This section searches for the biaxial strain in the (0001) plane that gives ZrS2 (CdI2 type) a maximum zone-centre phonon frequency without LO shift of 313.69 cm⁻¹, with a tolerance of 0.50 cm⁻¹. All runs use PBE+D3(BJ), as implemented in VASP. Calculations are available only at 0, +0.5, +1 and +1.5 %.

We start at 0 %, which gives 324.21 cm⁻¹.

Settings on only one side remain after the first run, at an extreme setting, returned a value that is too high. Running +1 % next gives 316.69 cm⁻¹.

A linear estimate from the last two runs places the target near +1.40 %. The closest setting that can be run is +1.5 %, and it gives 313.99 cm⁻¹.

This meets the target of 313.69 cm⁻¹ within the tolerance, and no further runs are needed.